Setting the volume per atom of Ni3Pt5Si6Ge2 (Pm) by strain along [100] under uniaxial stress

The target is a volume per atom of 14.60 Å³ for Ni3Pt5Si6Ge2 (Pm), within 0.01 Å³. To find the strain along [100] under uniaxial stress that gives it, runs with PBE in VASP 6.6.1 were made. Calculations can only be run at -2.4, -1.2, 0, +1.2 and +2.4 %.

A first run at 0 % results in 14.56 Å³.

It is known that stretching a crystal usually gives it more volume. As the current value is too low, the next setting is +1.2 %, and it gives 14.61 Å³. The target is reached at +1.2 %, with 14.61 Å³.